For InP (zinc blende), the thickness of a film with (110) faces is to be found at which the minimum direct gap comes to 0.834 eV, with a tolerance of 0.050 eV. The runs are done with PBEsol in Quantum ESPRESSO. The crystal structures had been relaxed with PBE before these calculations. No settings other than 4.2, 8.4, 12.6 and 16.9 Å are accessible for the runs.

At 12.6 Å, a value of 0.959 eV is found in the first run.

This is too high, and with one run it is not yet known which way to go. A second run is made at 16.9 Å, giving 0.834 eV.

This result is accepted, as it falls within the tolerance of the target. The search required two runs.